### Locating the biaxial strain in the (100) plane at which AgCNO (Cmcm) attains a required band gap

Using the unnamed code with r2SCAN+D3(BJ), we determined which biaxial strain in the (100) plane brings the band gap of AgCNO (Cmcm) to 2.26 eV, allowing a deviation of 0.01 eV. Runs are available at -2, -1, 0, +1 and +2 % and at no other settings.

Starting at 0 %, we obtain 2.31 eV. The value is too high. A further run at +1 % was needed to determine the direction of the trend, and gives 2.26 eV. With the target of 2.26 eV now matched within the tolerance, the search ends after two runs.